Looking for a target band gap among crystals of space group Pmc2_1

Here's the question. We have 10 crystals of space group Pmc2_1. Which one has a band gap of 1.877 eV, within 0.100 eV? We calculate the band gap with HSE06 in VASP, one candidate at a time. The structures weren't relaxed with the same method. That was done beforehand with PBEsol.

First, the mean atomic mass. We already have it for all of them:

| candidate | mean atomic mass (u) |
|---|---|
| GaAlAs2 | 62 |
| ScGaN2 | 36 |
| HfSnO4 | 60 |
| LiTeH | 45 |
| Cd2SeS | 84 |
| ZrTiO4 | 34 |
| HfTiO4 | 48 |
| Cs2HgTeS | 125 |
| GaAlP2 | 40 |
| Cd2TeSe | 108 |

Earlier results for crystals of space group Pmc2_1 show a pattern. Those with a higher mean atomic mass mostly have a smaller band gap. We use that to pick the next candidate. We start with ScGaN2. Its band gap comes out at 3.686 eV. Too high. So next we want a higher mean atomic mass. That's Cd2SeS, at 84 u. It gives 1.897 eV. That is within the tolerance of the target. So we have found it, after two runs.